Among 12 sheets that contain hafnium, one with an ionisation energy of 5.703 eV to within 0.040 eV is sought. Candidates are calculated one after another, using LDA in GPAW 26.7.0. The calculations used structures previously relaxed with r2SCAN+D3(BJ). The table below lists the band gap of each candidate, taken from earlier calculations.

| candidate | form | band gap (eV) |
|---|---|---|
| Hf2TeSeS2 | single layer | 0.000 |
| ZrHfSn2S8 | 2 layers | 1.119 |
| HfTiSe2S2 | single layer | 0.000 |
| ZrHf4Se10 | single layer | 0.435 |
| Hf2TiSe3S3 | single layer | 0.159 |
| HfS2 | 2 layers | 1.080 |
| Hf2Se3S | single layer | 0.549 |
| Zr2HfSe6 | 4 layers | 0.336 |
| HfSe2 | 4 layers | 0.342 |
| Hf2TiS6 | 2 layers | 0.485 |
| HfSn2Se5S | 2 layers | 0.277 |
| HfSnS4 | single layer | 0.212 |

Among sheets that contain hafnium, a larger band gap has in earlier results mostly gone with a higher ionisation energy, and the choice is made accordingly. The search begins with Hf2Se3S, which gives 5.874 eV. The result is too high. The next candidate therefore has a smaller band gap: ZrHf4Se10, at 0.435 eV, which gives 5.725 eV. The value is within the tolerance of the target, so this is the crystal that was looked for, and two runs were needed.